Matching a prescribed volume per atom within a set of crystals of space group R-3m

Among 10 crystals of space group R-3m, the aim is to find one with a volume per atom of 27.3 Å³, within 0.7 Å³, calculating one candidate at a time with PBEsol in VASP.

Listed below is the mean atomic mass of each candidate, which is already known.

| candidate | mean atomic mass (u) |
|---|---|
| MoSi2 | 50.7 |
| GeCN2 | 28.2 |
| NaCrO2 | 26.7 |
| Cd2SnSe3 | 96.7 |
| LiBiSe2 | 93.5 |
| B6As | 20.0 |
| SnSe2 | 92.2 |
| Al2SbP3 | 44.8 |
| Ba | 137.3 |
| CaSiH6 | 9.3 |

Within crystals of space group R-3m, earlier results show that the volume per atom is mostly larger where the mean atomic mass is higher. This tendency guides the selection. A first calculation for NaCrO2 yields 10.1 Å³. Too low a result points to a higher mean atomic mass, and SnSe2, at 92.2 u, is calculated next, yielding 27.0 Å³. With this result inside the tolerance, the search among crystals ends after two runs.